Calculations with PBEsol in GPAW are used to find the share of O replaced by Br at which the maximum gap near the Fermi level of SiO2 (C2/c) comes to 4.292 eV, within 0.500 eV. Before these calculations, the crystal structures were relaxed with HSE06. The available runs cover 0, 2.78, 4.17 and 8.33 % and nothing in between.

Starting from 0 %, the calculation gives 5.898 eV.
An extreme setting was tried first, and the result was too high. The settings on the far side of it do not exist, so the search turns to 2.78 %. This run gives 3.172 eV.
None of the settings works. The target of 4.292 eV lies between the values from 0 % and 2.78 %, adjacent settings that both fall outside the tolerance. Of these, 2.78 % is closer, with 3.172 eV. Interpolating linearly, the target corresponds to about 1.6 %.